# Worked example: the strain along [001] under uniaxial stress at which Ni2SiGe (Pmc2_1) reaches a given mean nearest-neighbour distance

The task is to find the strain along [001] under uniaxial stress at which Ni2SiGe (Pmc2_1) has a mean nearest-neighbour distance of 2.327 Å, within 0.001 Å. Each trial is a PBE calculation in VASP 6.6.1. Runs are available at 0, +1, +2 and +3 % only, so the answer must be sought among these settings.

Starting at 0 %, the result is 2.319 Å. Our value is too low at this stage. Since stretching a crystal usually moves its atoms apart, the next setting to try is +1 %, and it gives 2.323 Å.

The straight line through the last pair of points crosses the target at about +2.0 %, so the next run is at +2 %, the nearest setting. It yields 2.327 Å. The value is now close enough to 2.327 Å, and no further runs are needed.

The runs described above are listed in the table below, in the order in which they were carried out.

| strain (%) | mean nearest-neighbour distance (Å) |
|---|---|
| 0 | 2.319 |
| 1 | 2.323 |
| 2 | 2.327 |